**Worked exercise: setting the maximum zone-centre phonon frequency without LO shift of BiSbSe3 (single layer) through the biaxial strain in its plane**

For BiSbSe3 (single layer), the question was which biaxial strain in its plane would bring the maximum zone-centre phonon frequency without LO shift to 215.26 cm⁻¹, within 1.00 cm⁻¹. Runs with LDA in CP2K were made to settle it. Only -2, -1, 0, +1 and +2 % were open to calculation, so the answer had to be chosen from among these values.

A first run was made at -2 %. It gave 217.10 cm⁻¹. With the first run at the end of the available range and its result too high, every remaining candidate lay on one side. We took -1 % next and obtained 211.86 cm⁻¹. We found that the target of 215.26 cm⁻¹ fell between the results for -2 % and -1 %, which were adjacent settings. Neither was within the tolerance. The best available setting was therefore -2 %, with 217.10 cm⁻¹, and a straight line between the two results suggested about -1.6 %.